## Picking a candidate from films with (110) faces by electron affinity

The question is which of 12 films with (110) faces has an electron affinity of 2.28 eV, within 0.10 eV. We calculate the electron affinity one candidate at a time with rSCAN in VASP. Structural relaxation was done separately and earlier, with r2SCAN.

The band gap for each candidate is already known from earlier calculations:

| candidate | crystal structure | film | band gap (eV) |
|---|---|---|---|
| KCl(110) | rock salt | 11.0 Å | 5.1 |
| Rb2NaCoF6(110) | Fm-3m | 6.1 Å | 1.0 |
| Ba2S3(110) | I4_1md | 8.3 Å | 2.4 |
| MgSe(110) | zinc blende | 6.3 Å | 3.1 |
| ZnCu2GeSe2S2(110) | Pmn2_1 | 10.0 Å | 1.3 |
| Mg2Ge(110) | antifluorite | 13.5 Å | 0.6 |
| InSb(110) | zinc blende | 13.8 Å | 0.8 |
| LaSO(110) | Cmce | 13.4 Å | 2.1 |
| SiGeO4(110) | C222_1 | 14.9 Å | 4.9 |
| TiO2(110) | P4_2/mnm | 16.2 Å | 2.0 |
| ZrSnS4(110) | Imma | 5.1 Å | 1.6 |
| Si(110) | Ia-3 | 7.0 Å, H-capped | 1.3 |

The choice is guided by earlier results for films with (110) faces, where a larger band gap usually came with a smaller electron affinity.

1. Our first run is on InSb(110), which gives 4.03 eV.
2. Too high. Next is Ba2S3(110), whose band gap is larger at 2.4 eV, and it gives 2.22 eV.

The search is done, since this crystal is the match. Total: two runs.